The Debye temperature of crystals with the cubic perovskite structure and how to select by it

We want to find, among 9 crystals with the cubic perovskite structure, a crystal with a Debye temperature of 646 K, allowing 20 K either way. The Debye temperature is calculated one candidate after another with SevenNet-l3i5 in SevenNet. The mean nearest-neighbour distance of every candidate is already known from earlier calculations, and the values are collected in the following table.

```
candidate  mean nearest-neighbour distance (Å)
AlGaO3                                  1.9839
ScAlO3                                  1.9750
LaFeSe3                                 2.5967
LaFeS3                                  2.4508
BaNbO3                                  2.2493
BaSnO3                                  2.2672
BaTaO3                                  2.2363
YAlO3                                   2.0135
ScInO3                                  2.2025
```

For crystals with the cubic perovskite structure, earlier results indicate that mean nearest-neighbour distance and Debye temperature mostly run against each other. A larger mean nearest-neighbour distance tends to mean a smaller value of Debye temperature, and we let this steer the search.

1. First we calculate LaFeSe3 and obtain a Debye temperature of 209 K.
2. The value lies below the target, so the next candidate should have a smaller mean nearest-neighbour distance. We take ScInO3, with 2.2025 Å, and obtain 345 K.
3. We are below the target and therefore move to a smaller mean nearest-neighbour distance. For ScAlO3, at 1.9750 Å, we find 811 K.
4. A straight line through the last two results puts the target at a mean nearest-neighbour distance of about 2.0556 Å. Of the candidates left, YAlO3 comes nearest with 2.0135 Å, and it gives 732 K.

We now check whether any candidate remains worth computing. The results collected so far, interpreted through the rule that guided the search, indicate that the wanted crystal has a mean nearest-neighbour distance between 2.0135 Å and 2.2025 Å. Among the untried candidates there is none with a mean nearest-neighbour distance in that range, so the search for 646 K ends here after four runs. The closest value we reached was 732 K, belonging to YAlO3.